### A search over films that contain antimony for a given electron affinity

The task is to pick out, from 14 films that contain antimony, a crystal whose electron affinity is 4.472 eV within 0.030 eV. Each candidate is calculated in turn with r2SCAN, using the unnamed code. The relaxation of the structures was done separately, with PBEsol, before these calculations.

The table below lists the band gap for each candidate, taken from earlier calculations.

| candidate | crystal structure | film | band gap (eV) |
|---|---|---|---|
| AlInSbP(11-20) | R3m | 10.5 Å | 0.542 |
| Ga5SbAs2P2(100) | Imm2 | 8.0 Å | 0.861 |
| Ge2BiSbTe5(010) | Cm | 12.1 Å | 0.572 |
| CdSnSb2(11-20) | R3m | 4.6 Å | 0.858 |
| HfTiCo2Sb2(11-20) | R3m | 8.4 Å | 0.278 |
| PaSb2(100) | – | 9 Å, Sb at the surface | 0.183 |
| GaInSbAs(11-20) | P3m1 | 10.7 Å | 1.140 |
| PaSbP(100) | – | 9 Å, P at the surface | 0.196 |
| GaIn2Sb3(11-20) | P3m1 | 6.8 Å | 0.288 |
| ScGe2SbTe5(010) | Cm | 5.9 Å | 1.080 |
| Ga2SbAs(11-20) | R3m | 6.3 Å | 0.267 |
| SbPO4(010) | P2_1/m | 14.6 Å | 4.164 |
| AlIn2SbP2(100) | Imm2 | 10.5 Å | 0.948 |
| Al4SbP3(11-20) | R3m | 8.0 Å | 1.101 |

What helps here is that, for films that contain antimony, earlier results show a larger band gap mostly going with a smaller electron affinity. I picked candidates on that basis. I started with AlInSbP(11-20), which gave 4.345 eV. Too low, so the search moved to a smaller band gap. The next candidate, Ga2SbAs(11-20) with 0.267 eV, gave 4.710 eV. The value is too high, so the next choice was GaIn2Sb3(11-20), whose band gap is larger at 0.288 eV. It came out at 4.482 eV. Since that is close enough to 4.472 eV, this crystal is the one the search was meant to find, and the search ends after three runs.